# Finding the pressure that gives BiFeO3 (R3c) the wanted minimum direct gap

We looked for the pressure at which the minimum direct gap of BiFeO3 (R3c) comes to 2.322 eV, give or take 0.004 eV. All runs were done with mBJ in VASP 6.6.1. Before these calculations, all structures had been relaxed with PBE. Runs exist for 0, 2.5, 5, 7.5 and 10 GPa and for no other settings.

A first calculation at 0 GPa comes out at 2.410 eV.

An extreme setting was tried first. The value there is too high. Only one direction is left open. Setting 5 GPa is run next. It yields 2.386 eV.

Right direction, too small a step. A run further along, at 10 GPa, comes out at 2.324 eV.

It is within the tolerance, so the search is done after three runs.